Among 16 crystals that contain cadmium, one with a formation energy of -1.38 eV/atom, within 0.08 eV/atom, was sought. Candidates were calculated one after another with PBEsol, using VASP.

Each candidate's mean atomic mass had been known before the search and is given here.

```
candidate   structure  mean atomic mass (u)
Cd5Se4O        I4/mmm                    89
Zn4CdSeS4         R3m                    58
Sc2CdO4           R3m                    38
BaCd2S3          Cmmm                    76
Cd2Pb2Sb3P         C2                   129
ZnCd4O5          R-3m                    60
MgCd3SeS3         R3m                    67
Zn2CdHg3S6       P3m1                    86
CdSnP2          P-4m2                    73
Mg4CdS5          P3m1                    37
MgCd3Te4        P-43m                   109
Mg2CdO3        P6_3mc                    35
CdPb4Se5        I-4m2                   134
Cd3HgTe3Se        R3m                   125
MgCd3Se2S2         Cm                    73
MgCdGe2O4         R3m                    43
```

Earlier results for crystals that contain cadmium showed that those with a higher mean atomic mass mostly had a higher formation energy, and this guided the choice of candidates.

ZnCd4O5 was calculated first. Its formation energy was -1.12 eV/atom. Since the value exceeded the target, the next candidate was MgCdGe2O4, with a lower mean atomic mass of 43 u. Its result was -1.34 eV/atom. The crystal therefore met the requirement, and the search stopped here.